Our target is a volume per atom of 28.2 Å³ for HgCdSe2 (Pmn2_1), within 0.2 Å³. We vary the share of Hg replaced by Zn and calculate each setting with PBE in the unnamed plane-wave code. Here the calculation accepts only a few settings, namely 0, 25, 50, 75 and 100 %.

We begin at 0 %, which gives 30.2 Å³. Our first choice is the setting at one end of the range, and the result is too high. Only one side is left to search. We continue with 25 %, which gives 29.2 Å³. A straight line through the last two runs reaches the target at about 50 %. The nearest available setting is 50 %, which gives 28.3 Å³. With this value inside the tolerance, the search is complete after three runs.